# Lattice parameter a of ZrNb3B8 (P6/mmm) as a function of share of Nb replaced by Ti

At which share of Nb replaced by Ti does the lattice parameter a of ZrNb3B8 (P6/mmm) reach 6.219 Å, within 0.005 Å? Calculations with PBE in VASP 6.6.1 answer this. Calculations can be done for 0, 33.3, 66.7 and 100 % and for no other setting.

We start at 0 %. The result is 6.248 Å. The first run sat at the edge of the available settings. Its value came out too high. All remaining candidates lie on one side, and 33.3 % is next. It yields 6.217 Å.

This result meets the target. The search stops after two runs. An interpolation between the runs puts exactly 6.219 Å at roughly 31.2 %.